This search covers 13 crystals that contain germanium. The aim is an electronic permittivity of 3.1, within 0.2, calculated with PBEsol in the unnamed plane-wave code, one crystal after another. The table lists the minimum direct gap of every candidate, taken from earlier calculations.

| candidate | minimum direct gap (eV) |
|---|---|
| ZnGeO3 (R3c) | 1.66 |
| BaZr2GeO6 (Pmm2) | 3.35 |
| Si3Ge3N8 (P-6) | 3.16 |
| Li2ZnGeTe2Se2 (P1) | 1.49 |
| ThGeO4 (I4_1/amd) | 4.07 |
| GeC (R3m) | 3.20 |
| GeO2 (Pbca) | 2.01 |
| Hf2SiGeO8 (I-4m2) | 4.80 |
| GeSe2 (I-42d) | 1.62 |
| ZrSi4GeN8 (Pm) | 2.64 |
| Sc2SiGeO7 (Cm) | 4.65 |
| HfGeO4 (Pmn2_1) | 2.07 |
| TiGeO4 (P6_3mc) | 4.41 |

The choice follows a trend from earlier results: in crystals that contain germanium, the minimum direct gap and electronic permittivity mostly move in opposite directions, so a larger minimum direct gap points to a lower electronic permittivity.

1. Starting candidate Si3Ge3N8. Result: 4.7.
2. Above target, so a larger minimum direct gap is next: TiGeO4 (4.41 eV) gives 2.7.
3. From the last two results, a straight line places the target at a minimum direct gap of about 4.16 eV. ThGeO4, with 4.07 eV, lies closest and yields 4.0.

The search stops here after three runs. The results so far and the search rule put the wanted minimum direct gap between 4.07 eV and 4.41 eV, but none of the untried candidates falls in that range. The closest result is 2.7 for TiGeO4.